Calculations with PBEsol in Quantum ESPRESSO 7.5 are used to locate the thickness of a film with (010) faces at which CaAl2O4 (P2_1/m) has an electron affinity of 1.48 eV, within 0.01 eV. Calculations are available only at 3.8, 5.7, 7.5 and 9.4 Å.

Beginning at 5.7 Å, the calculation returns 1.65 eV. Since the result is too high and its dependence on the setting is not yet known, a second run follows at 7.5 Å. It yields 1.48 eV. This meets the target 1.48 eV within the tolerance, and no further run is needed.